Finding the biaxial strain in the (001) plane that gives a target volume per atom for Ag2PbO2 (C2/c)

Target: volume per atom of Ag2PbO2 (C2/c) equal to 16.905 Å³ within 0.040 Å³, varying biaxial strain in the (001) plane. Method r2SCAN, code VASP. The setting can only take the values -4.5, -3, -1.5 and 0 %.

First run, at -3 %: 17.178 Å³. Current result: too high. Stretching a crystal usually gives it more volume, so the correction points one way, and -4.5 % is the next run. It gives 16.922 Å³. That is within the tolerance of the target, so the search stops here after two runs.